The aim was to identify which of 12 films that contain magnesium had a surface energy of 0.78 J/m² within 0.04 J/m². Candidates were calculated one after the other with SevenNet-l3i5 in SevenNet. The following table lists the candidates together with their mean nearest-neighbour distance, taken from earlier calculations.

| candidate | crystal structure | film | mean nearest-neighbour distance (Å) |
|---|---|---|---|
| MgO(10-10) | wurtzite | 8.6 Å | 1.9355 |
| MgHg2Te3(100) | I-4m2 | 6.9 Å | 2.8065 |
| Mg3Te2S(11-20) | P3m1 | 4.4 Å | 2.5597 |
| MgNi(110) | CsCl type | 10.6 Å | 2.5884 |
| MgSnAs2(11-20) | R3m | 8.7 Å | 2.5877 |
| LiMg2Ag(110) | Heusler | 4.7 Å | 2.8396 |
| Mg2ZnO3(010) | Immm | 4.3 Å | 2.1294 |
| Mg5ZnO6(100) | C2/m | 6.4 Å | 2.1185 |
| LiMgPtSn(110) | F-43m | 4.5 Å | 2.7173 |
| MgCuAs(001) | P4/nmm | 6.3 Å | 2.6849 |
| MgTa2O6(001) | P4_2/mnm | 18.4 Å | 1.9534 |
| MgBe3O4(010) | Cm | 4.3 Å | 1.6075 |

Among films that contain magnesium, a larger mean nearest-neighbour distance had mostly gone with a lower surface energy in earlier results, and this was used to select the next candidate.

We began with Mg3Te2S(11-20), which gave 0.23 J/m².

Since the value fell short of the target, the next candidate was chosen with a smaller mean nearest-neighbour distance. The calculation for Mg5ZnO6(100) (2.1185 Å) yielded 0.86 J/m².

A linear estimate from the last two results indicated a mean nearest-neighbour distance of about 2.1745 Å. The nearest remaining candidate, Mg2ZnO3(010) (2.1294 Å), yielded 0.77 J/m².

This crystal was accordingly the one sought, and no further candidates were examined after three runs.